Using PET-OMat-S in UPET, I looked for the strain along [0001] under uniaxial stress at which the volume per atom of WSi2 (P6_222) equals 13.57 Å³ to within 0.01 Å³. The settings available to me were limited to -1, 0, +1 and +2 %.

The first calculation, at 0 %, comes out at 13.62 Å³. So far the value was too high. It is well established that stretching a crystal usually gives it more volume, so the next setting to try was -1 %, and it gave 13.57 Å³. This falls within the tolerance, and I stopped there.